# What pressure gives K2InAuI6 (P4/mmm) the lattice parameter c we are after

To find the pressure at which K2InAuI6 (P4/mmm) has a lattice parameter c of 11.2432 Å (within 0.0400 Å), I did a series of PBE runs with CP2K. The calculations can only be run at 0, 2, 4 and 6 GPa.

A first calculation at 0 GPa came out at 12.0084 Å.

Because pressure usually shortens the lattice parameters, a value that is too high tells you which side of the range to search. I therefore went to 4 GPa and got 11.4147 Å.

Going by a straight line through the two most recent runs, the target should lie near 5.2 GPa. I used the nearest available setting, 6 GPa, which gave 11.2354 Å.

That falls within the tolerance, so no further runs were needed.